Search of crystals of space group P-6m2 for a specified value of mean nearest-neighbour distance

Calculations with PBE+D3(BJ) in VASP are carried out on 13 crystals of space group P-6m2, one at a time, to find one with a mean nearest-neighbour distance of 2.57 Å, within 0.03 Å.

Each candidate is listed below together with its mean atomic mass, which is already known.

| candidate | mean atomic mass (u) |
|---|---|
| GaS | 50.9 |
| VAlSe2O2 | 44.6 |
| LiVBrN | 37.9 |
| AlB5As6 | 44.2 |
| VTlP2Br2 | 79.5 |
| TiVMo2S8 | 45.6 |
| PtTeS | 118.2 |
| GaInSe2 | 85.6 |
| NbSbP2I2 | 88.4 |
| Ga6PN5 | 43.3 |
| VReSe4 | 92.2 |
| AlP2N3 | 21.8 |
| InB5N6 | 21.1 |

The selection of candidates is guided by earlier results for crystals of space group P-6m2, in which a higher mean atomic mass mostly goes with a larger mean nearest-neighbour distance.

VReSe4 is taken as the first candidate. The calculated mean nearest-neighbour distance is 2.49 Å. The value lies below the target. The search therefore moves to PtTeS, whose mean atomic mass of 118.2 u is higher, and obtains 2.59 Å. The value agrees with the target of 2.57 Å within the tolerance, so this crystal is the one being looked for.